At which biaxial strain in the (0001) plane does Sn3Te2Se (P-3m1) attain a maximum zone-centre phonon frequency without LO shift of 146 cm⁻¹, within 1 cm⁻¹? The question was addressed by a series of PBEsol calculations in VASP. Only the settings -1.2, 0, +1.2 and +2.4 % can be used for the runs.

The search was started at 0 %, where a value of 143 cm⁻¹ was obtained. As the result lies below the target and the trend is not yet known, a second point was calculated at +2.4 %, with the result 137 cm⁻¹.

From a straight line through the last two points, the target is expected at approximately −1.2 %, so the nearest available setting, −1.2 %, was used next, giving 146 cm⁻¹. With this result inside the tolerance, the search was concluded after three runs.